The question for Cu (fcc) is which strain along [111] under uniaxial stress gives a mean nearest-neighbour distance of 2.515 Å within 0.001 Å. Runs with revTPSS in VASP settle it. The available runs cover 0, +0.8, +1.6 and +2.4 % and no other settings.

A first run at +1.6 % yields 2.509 Å. This is too low, and one run does not show which way to go. A second run at +2.4 % gives 2.505 Å. The last step went the wrong way, so the next run is at 0 %, on the other side. It gives 2.520 Å. The straight line through the last two results meets the target at roughly +0.80 %. Running at the nearest setting, +0.8 %, gives 2.515 Å. The result is close enough to 2.515 Å, and no further runs are needed.